Find, with PBE in VASP, the strain along [010] under uniaxial stress that gives YAlGaN3 (P2_1) a volume per atom of 13.22 Å³ within 0.01 Å³. Runs are possible only at 0, +0.8, +1.6 and +2.4 %.

The run at +0.8 % comes out at 13.13 Å³.

The value is too low. Since stretching a crystal usually gives it more volume, the next setting is +1.6 %, which gives 13.17 Å³.

The last two runs, joined by a straight line, point to about +2.60 %. At +2.4 %, the closest available, the result is 13.22 Å³.

The result is close enough to 13.22 Å³, so the search is complete after three runs.